## Searching over the biaxial strain in the (001) plane for a wanted mean nearest-neighbour distance in KLaPt2Sb2 (Pmm2)

The aim is to find the biaxial strain in the (001) plane at which KLaPt2Sb2 (Pmm2) has a mean nearest-neighbour distance of 2.8786 Å, to within 0.0005 Å. The runs use PET-OMat-S in UPET 0.3.1. The choice is limited to -1.5, -1, -0.5 and 0 %. Settings in between can't be run.

At −0.5 %, the result is 2.8831 Å. That is too high. One run alone does not tell which way to go, so the next is at −1.5 %. It gives 2.8892 Å. A straight line through the last two runs reaches the target at about +0.24 %. The nearest available setting is 0 %, which gives 2.8786 Å. That matches 2.8786 Å within the tolerance, so no more runs are needed.